Finding a suitable change in volume per atom among point defects in crystals that contain sulfur

We have 11 point defects in crystals that contain sulfur and want one with a change in volume per atom of -2.38 %, within 0.10 %. The change in volume per atom is calculated for one candidate at a time, with PBE+D3(BJ) using VASP. We begin with what is already known. Earlier calculations provide the distance to the site's neighbours for every candidate, and these values are collected here.

```
candidate    crystal structure                      defect  mean distance to neighbours (Å)
WSeS                     P-6m2  Sb-doped, cell of 24 atoms                             2.73
Pt4Te3Se3S2               P3m1  Sb-doped, cell of 36 atoms                             2.62
Zr2SeS3                   P3m1  As-doped, cell of 24 atoms                             2.63
HfSnS4                    P3m1                     6.25% P                             2.62
NbWS4                    P-6m2  Al-doped, cell of 24 atoms                             2.43
GaIn3Se2S2                P3m1  Cl-doped, cell of 32 atoms                             2.62
W4Se7S                    P3m1  As-doped, cell of 36 atoms                             2.54
ZrHf2S6                  P-3m1  Cl-doped, cell of 36 atoms                             2.65
WMoS4                    P-3m1  In-doped, cell of 48 atoms                             2.53
Ga2In2Se3S                P3m1  Co-doped, cell of 32 atoms                             2.34
TiSnS4                   P-3m1   P-doped, cell of 24 atoms                             2.47
```

Among point defects in crystals that contain sulfur, earlier results show a general pattern: where the distance to the site's neighbours is larger, the change in volume per atom is mostly larger as well. This helps guide the search.

The first candidate is In-doped WMoS4, with a change in volume per atom of 1.65 %. This is above the target. A smaller distance to the site's neighbours should help. Co-doped Ga2In2Se3S has a distance to the site's neighbours of 2.34 Å, and its result is -2.44 %. This crystal therefore meets the target, and the search stops after two runs.